# Matching a wanted electron affinity within films with (11-20) faces

I looked for a crystal among 16 films with (11-20) faces whose electron affinity is 3.607 eV to within 0.040 eV, computing one at a time with PW91 in VASP. The structures were relaxed with PBEsol beforehand.

Here are the candidates with their band gap, taken from earlier calculations:

| candidate | crystal structure | film | band gap (eV) |
|---|---|---|---|
| TaGe2Sb(11-20) | R3m | 3.7 Å | 0.51 |
| GaInAs2(11-20) | R3m | 6.2 Å | 0.31 |
| Si3Ge(11-20) | R3m | 3.9 Å, H-capped | 2.14 |
| GaAlP2(11-20) | R3m | 7.7 Å | 1.31 |
| AlInCO(11-20) | P3m1 | 8.7 Å | 0.15 |
| CaIn2P2(11-20) | P6_3/mmc | 8.0 Å | 0.36 |
| MgZnTe2(11-20) | R3m | 6.6 Å | 1.87 |
| SiGeSn2(11-20) | R3m | 6.4 Å, H-capped | 1.08 |
| Pb3TeSeS(11-20) | P3m1 | 10.9 Å | 0.63 |
| ZnCdSeS(11-20) | R3m | 8.1 Å | 1.83 |
| Hg3Te2Se(11-20) | P3m1 | 9.0 Å | 0.59 |
| CdHgS2(11-20) | P3m1 | 6.2 Å | 1.72 |
| Zn2HgTe2Se(11-20) | P3m1 | 8.6 Å | 1.29 |
| Ga5Sb2As2P(11-20) | R3m | 8.2 Å | 0.79 |
| CdHgTeS(11-20) | P3m1 | 6.5 Å | 1.50 |
| GaInSb2(11-20) | P3m1 | 8.9 Å | 0.93 |

For films with (11-20) faces, previous calculations show band gap and electron affinity mostly moving in opposite directions: a larger band gap, a smaller electron affinity. The choice follows from that.

TaGe2Sb(11-20) goes first and gives an electron affinity of 4.379 eV.

Since the value is too high, the next candidate is CdHgTeS(11-20), whose band gap is larger (1.50 eV). Result: 3.987 eV.

Above the target. A larger band gap is tried with MgZnTe2(11-20) (1.87 eV), which gives 3.594 eV.

This crystal fits, so the search stops.